**Choosing the share of Se replaced by S that gives In4Se3 (Pnnm) a target density**

The share of Se replaced by S is varied until the density of In4Se3 (Pnnm) lies within 0.02 g/cm³ of 6.33 g/cm³. The density is obtained with LDA in the unnamed plane-wave code. Only the settings 0, 8.3, 58.3, 83.3 and 100 % are available for calculation.

At 100 %, the first run yields 5.53 g/cm³. At the starting setting, which lies at one end of the range, the value came out too low. All remaining candidates lie on one side of this setting. Of these, 58.3 % was run next. Its result is 5.88 g/cm³. A linear estimate gives about 4.7 %. The nearest setting that can be used is 8.3 %. It gives 6.28 g/cm³. From a straight line through the last two results, the target lies at about 2.1 %. The next run is at 0 % and gives 6.34 g/cm³. The deviation from 6.33 g/cm³ is within the tolerance. In total, the search took four runs.